**Finding the pressure for a target minimum direct gap in NaAuO2 (C2/m)**

We look for the pressure that brings the minimum direct gap of NaAuO2 (C2/m) to 1.97 eV (tolerance 0.02 eV), calculating with PBEsol in the unnamed code. Runs are restricted to -2, -1, 0, 0.9, 2.1, 9, 15, 22.5 and 30 GPa, and no other settings can be requested.

The search begins at 0 GPa, with a result of 1.62 eV.

The result lies below the target. To find the direction, a second run at 2.1 GPa follows, giving 1.64 eV.

A linear estimate from the last two points puts the target near 36.75 GPa. We run at 30 GPa, the closest setting, and get 1.96 eV.

That is close enough to the target of 1.97 eV, and no further runs are needed.